**The biaxial strain in the (001) plane at which Th2BrN2Cl (P2_1/m) reaches a given minimum direct gap**

This part of the data set asks at which biaxial strain in the (001) plane the minimum direct gap of Th2BrN2Cl (P2_1/m) reaches 2.402 eV, within 0.020 eV. The answer comes from calculations with PBEsol in the unnamed code. Within this data set, results can only be looked up at -3, -1.5, 0, +1.5 and +3 %.

The first run, at 0 %, gives 2.509 eV. Too high so far. A second point is needed to find the direction, and the run at −1.5 % gives 2.391 eV. That lies close enough to the target of 2.402 eV, so no further runs are needed.